Screening of crystals that contain molybdenum for a target density of states near the Fermi level

The task is to find which of 14 crystals that contain molybdenum has a density of states near the Fermi level of 0.262 states/eV per atom, within 0.020 states/eV per atom. Single-candidate runs with PBE in CP2K are used. The crystal structures were relaxed beforehand with PBEsol. For all candidates the mean atomic mass is available in advance, as listed below.

```
candidate           mean atomic mass (u)
AlMoB3 (Cm)                        31.07
CrMoN2 (P-3m1)                     43.99
GaMo3 (Pm-3n)                      89.39
TaMoN2 (P-6m2)                     76.23
TaMo (P4/nmm)                     138.45
NbMo2N3 (I4/mmm)                   54.47
TiMo3N4 (C2/m)                     48.97
NaMoO2 (R-3m)                      37.73
HfTiMoN3 (Imm2)                    60.72
NiMo2 (P-3m1)                      83.53
Ta2Nb2Mo2C3 (C2/m)                 86.18
CrMo3C2N2 (P-6m2)                  48.99
WMo3 (P2/m)                       117.92
WMoN (I-4m2)                       97.93
```

For crystals that contain molybdenum, earlier results indicate that the density of states near the Fermi level is mostly higher when the mean atomic mass is higher. This is used to select candidates. The first candidate is NiMo2. Its density of states near the Fermi level comes out as 1.072 states/eV per atom. The value is above the target. The next candidate, NaMoO2, has a lower mean atomic mass (37.73 u) and gives 0.262 states/eV per atom. This is within the tolerance of the target, so this crystal is the one sought.